For Sn3N4 (P6_3/m), the share of Sn replaced by Ge giving a mean nearest-neighbour distance of 1.8456 Å, to within 0.0050 Å, was sought through a series of calculations with PBEsol in GPAW. The runs were restricted to the following settings: 0, 16.7, 66.7, 83.3 and 100 %.

The first run, at 0 %, gave 2.0257 Å.

The value from the first run was too high, and that run had already used a setting at the limit of the range. This left settings on one side only. The run with 66.7 % gave 1.8731 Å.

From the last two runs, a linear estimate placed the target at roughly 79 %. The nearest setting available was 83.3 %, which gave 1.8592 Å.

A linear estimate from the last two runs gave about 100 %, and the calculation was therefore made at 100 %, the nearest setting, yielding 1.8456 Å.

This met the tolerance, and the search stopped after four runs.